The question is which of these 9 crystals that contain nitrogen has a band gap of 3.78 eV, within 0.10 eV. The band gap is calculated with r2SCAN in VASP 6.6.1, one candidate at a time.

The following list gives the mean atomic mass of each candidate, known in advance.

\begin{tabular}{lrr}
\hline
candidate & structure & mean atomic mass (u) \\
\hline
TaNO & C2/m & 70.3 \\
Al3B5N8 & Cm & 15.4 \\
LaN2 & I4/mmm & 55.6 \\
Y2Sc2AlInN6 & P2/m & 41.1 \\
Ta5MoN6 & Pmm2 & 90.4 \\
Hf3TiN4 & P2\_1/m & 79.9 \\
Al3In5N8 & P3m1 & 47.9 \\
YAlN2 & I4\_1/amd & 36.0 \\
Sc3Ta2N3O4 & I-4m2 & 50.2 \\
\hline
\end{tabular}

For crystals that contain nitrogen, earlier results link a higher mean atomic mass to a smaller band gap in most cases. This is used to pick the next candidate. First up is Ta5MoN6. Its band gap comes out at 0.00 eV. Too low. The next candidate is YAlN2, whose mean atomic mass is lower at 36.0 u, and it gives 1.58 eV. Since the value falls short, a candidate with a lower mean atomic mass comes next. That is Al3B5N8 (15.4 u), which gives 3.84 eV. The calculation for Al3B5N8 gives 3.84 eV, which meets the target of 3.78 eV after three runs.